**Search over thickness of a film with (110) faces for a target ionisation energy in GaAs (zinc blende)**

This section follows a search for the thickness of a film with (110) faces that brings the ionisation energy of GaAs (zinc blende) to 5.25 eV, with a tolerance of 0.02 eV, based on PBE runs in GPAW 26.7.0. Runs are available at 4.1, 10.2, 16.3 and 22.4 Å and at no other settings, which means the setting in question can only be one of these.

The first run, at 10.2 Å, gives 4.94 eV. As the result is too low and the direction of change is not yet known, the next run is placed at 22.4 Å, which yields 4.90 eV. The last step went the wrong way, so the next run is placed on the other side, at 4.1 Å, and gives 5.25 eV. The result is within the tolerance of the target, which concludes the search.